Finding a match in change in volume per atom among antimony-doped crystals

The goal is to find, among 10 antimony-doped crystals, a crystal whose change in volume per atom is 1.9 % to within 0.1 %. The change in volume per atom was computed with r2SCAN in the unnamed code, candidate by candidate.

Earlier calculations give the following distance to the site's neighbours for the candidates:

\begin{tabular}{lrrr}
\hline
candidate & crystal structure & defect & mean distance to neighbours (Å) \\
\hline
Pt2SiGe & Pm & Sb-doped, cell of 32 atoms & 2.7809 \\
Si3GeO8 & C2 & Sb-doped, cell of 48 atoms & 1.9547 \\
Mg2SiO4 & P-3m1 & Sb-doped, cell of 42 atoms & 1.9905 \\
Si4GeSn3 & P2 & Sb-doped, cell of 32 atoms & 2.7092 \\
Sn4As3 & R-3m & Sb-doped, cell of 28 atoms & 3.0157 \\
TiTaCN & R3m & Sb-doped, cell of 28 atoms & 2.2270 \\
ZnSiN2 & Pna2\_1 & Sb-doped, cell of 32 atoms & 2.0536 \\
SrAgBiSe3 & P2\_1/m & Sb-doped, cell of 24 atoms & 2.9190 \\
Ge3Sn3N8 & Pm & Sb-doped, cell of 28 atoms & 2.0227 \\
Y2Si2O7 & P2\_1/m & Sb-doped, cell of 44 atoms & 1.9604 \\
\hline
\end{tabular}

Among antimony-doped crystals, the earlier data show distance to the site's neighbours and change in volume per atom mostly moving in opposite directions: a larger distance to the site's neighbours usually means a smaller change in volume per atom. The choice of candidates follows that.

Sb-doped Si3GeO8 comes first, at 2.9 %. That's too high, so next is a crystal with a larger distance to the site's neighbours: Sb-doped TiTaCN, at 2.2270 Å. It gives 1.9 %. This one meets the target of 1.9 %, so the search ends here after two runs.